In this part I wanted to find out at which biaxial strain in the (0001) plane the strain normal to the plane of TiMoS4 (P-6m2) reaches 0.50 %, within 0.10 %. To answer this I ran calculations with PBE+D3(BJ) in GPAW 26.7.0. Only -3, -1.5, +1.5 and +3 % could be used as settings in my runs.

The first calculation was at +3 %, and the result was -1.26 %. The value so far was too low. Since a crystal that is stretched in a plane usually gets thinner across it, I moved to +1.5 %, which gave -0.56 %.

The straight line through the two most recent points meets the target at about -0.8 %, so I chose -1.5 % as the nearest possible setting. This gave 0.48 %. The result is within the tolerance, which ended the search after three runs.